The biaxial strain in its plane that gives BiSbTe3 (single layer) a chosen band gap

The task is to find a biaxial strain in its plane for BiSbTe3 (single layer). At that biaxial strain in its plane, the band gap should be 0.784 eV, within 0.008 eV. Calculations with PBE in FLEUR answer this. The geometries were not relaxed in this step. They had been relaxed with PBEsol before. The settings at which a calculation may be performed are restricted to 0, +0.5, +1 and +2 %.

The search begins at +0.5 %. There the value is 0.758 eV. This is too low. One run does not show which way to go. So the second run is at +2 %. It gives 0.627 eV.

Draw a straight line through the last two results. It meets the target near +0.20 %. The closest setting is 0 %, which gives 0.800 eV. Here the search stops without success. The results for 0 % and +0.5 % lie on either side of 0.784 eV. No setting sits between these two. Neither result falls within the tolerance. Of the two, 0 % is closer, giving 0.800 eV. A linear estimate places the target near +0.19 %.